## Determination of the thickness of a film with (100) faces that gave MnAlGe (P4/nmm) the wanted net spin moment per atom

The task was to find the thickness of a film with (100) faces at which the net spin moment per atom of MnAlGe (P4/nmm) reached 0.854 μB, within 0.005 μB. This was determined with LDA calculations in CP2K 2026.2. All calculations used structures previously relaxed at the PBEsol level. Only the settings 3.8, 5.8, 7.7 and 9.6 Å were available for runs.

The first run, at 3.8 Å, gave 1.049 μB. The initial setting was at one end of the range, and the result was too high. All remaining candidates lay on one side of it. The next run used 5.8 Å and gave 0.852 μB. The result met the target of 0.854 μB within the tolerance, so no further runs were made.